### Selecting from crystals of space group Pm that contain phosphorus by mean nearest-neighbour distance

We search 12 crystals of space group Pm that contain phosphorus for one with a mean nearest-neighbour distance of 2.260 Å (to within 0.020 Å), calculating candidates one by one with MACE-MPA-0 in MACE. The candidates and their known mean atomic mass are as follows.

| candidate | mean atomic mass (u) |
|---|---|
| Fe3Rh3AsP2 | 68.13 |
| Al2Ga2As3P | 56.14 |
| GaInSbP | 84.32 |
| HfTiNb4Mn2P4 | 69.31 |
| Si3Ge3P8 | 39.28 |
| AlGa3As2P2 | 55.99 |
| Al2GaInP4 | 45.30 |
| Si3P2N2 | 24.89 |
| VCo4W3P4 | 80.17 |
| Al3Ga2InP6 | 43.42 |
| Al3Ga4InP8 | 45.15 |
| Al2Ga2AsPN2 | 40.91 |

For crystals of space group Pm that contain phosphorus, earlier results suggest that the mean nearest-neighbour distance is mostly larger where the mean atomic mass is higher, and the search follows this trend. Starting with Al3Ga4InP8, we obtain a mean nearest-neighbour distance of 2.391 Å. The result is above the target. Next is Si3P2N2, with a lower mean atomic mass of 24.89 u, giving 1.931 Å. By a linear estimate the target lies at a mean atomic mass of about 39.38 u. Si3Ge3P8 (39.28 u) is the nearest candidate left and gives 2.272 Å. This crystal is the one we were looking for, and the search ends here after three runs.